A target density for GaNi2Ru (Heusler): search over the pressure

The density of GaNi2Ru (Heusler) is to be brought to 9.952 g/cm³, within 0.030 g/cm³. The required pressure is found by runs with PET-OMat-S, done in UPET 0.3.1. Available settings: 0, 4, 8 and 12 GPa. No other settings can be run.

A first run at 0 GPa gives 9.596 g/cm³. The present value is too low. The side to search is set by a known relation: pressure raises the density. Accordingly 8 GPa is used. It yields 9.961 g/cm³. The result is close enough to 9.952 g/cm³, and the search is complete.